**Screening crystals that contain indium for a set value of band gap**

The search concerns 11 crystals that contain indium. The aim is to find one with a band gap of 0.35 eV ± 0.04 eV, calculating the candidates one at a time with r2SCAN in VASP 6.6.1. Prior to the calculations, each structure was relaxed using PBEsol. The mean atomic mass of each candidate is already known and is listed below.

| candidate | structure | mean atomic mass (u) |
|---|---|---|
| In3SbP2 | Imm2 | 88.0 |
| Sc3InN4 | C2/m | 38.2 |
| In2CuO4 | I4/mmm | 51.0 |
| Al2GaIn2As5 | R3m | 72.8 |
| YInN2 | P-4m2 | 57.9 |
| Nb2InC | P6_3/mmc | 78.2 |
| AlIn2Sb3 | P-3m1 | 103.7 |
| Al3Ga2In3P7N | Cm | 49.7 |
| Al2InBP4 | Pmm2 | 37.9 |
| Ga2InAs3 | P3m1 | 79.8 |
| YAl2Ga2InN6 | P1 | 40.1 |

Earlier results for crystals that contain indium show that those with a higher mean atomic mass mostly have a smaller band gap. This guides the choice.

For the first candidate, In2CuO4, the calculated band gap is 0.00 eV.

This is too low, so a crystal with a lower mean atomic mass is next: YAl2Ga2InN6, with 40.1 u. It gives 2.40 eV.

Joining the last two results by a straight line gives a mean atomic mass of about 49.4 u for the target. Al3Ga2In3P7N, whose mean atomic mass is 49.7 u, is the nearest remaining choice and gives 0.32 eV.

This crystal is the one sought, and the search ends.